## Share of S replaced by Se needed to reach a target lattice parameter a in MgCdS2 (P3m1)

Using LAK in VASP 6.6.1, we determine at which share of S replaced by Se the lattice parameter a of MgCdS2 (P3m1) comes to 4.3203 Å, within 0.0100 Å. For this question, results exist at 0, 16.7, 66.7, 83.3 and 100 % only.

The first run, at 0 %, gives 4.1197 Å. Run one used an extreme setting and fell short of the target. With only one direction left to try, 66.7 % came next and gave 4.2507 Å. The last step went the right way but not far enough, so the next run goes further, to 83.3 %. It gives 4.2840 Å.

Since the last step helped but fell short, we move further, to 100 %, where the value is 4.3235 Å. The value of 4.3235 Å at 100 % meets the target of 4.3203 Å, so the search is complete after four runs. Exactly 4.3203 Å would lie at about 98.6 %, according to an interpolation between the runs.

The following table gathers the runs from the text above, kept in the order in which they were done.

```
share replaced (%)	a (Å)
0	4.1197
66.7	4.2507
83.3	4.2840
100	4.3235
```